At what biaxial strain in the (001) plane is the Fermi velocity of W (bcc) equal to 7.8 ×10⁵ m/s, within 0.1 ×10⁵ m/s? We answer with PBE runs in FLEUR. The geometries come from an earlier relaxation with another method, PBEsol. The available settings are limited to -3, -1.5, 0, +1.5 and +3 %.

The first run, at 0 %, gives 8.3 ×10⁵ m/s. Too high. A single run does not tell the direction, so we try +1.5 % as well and get 8.1 ×10⁵ m/s. By a straight line through the last two runs, the target lies at about +3.7 %. Running +3 %, the closest available, yields 7.8 ×10⁵ m/s. This matches 7.8 ×10⁵ m/s within the tolerance, which ends the search.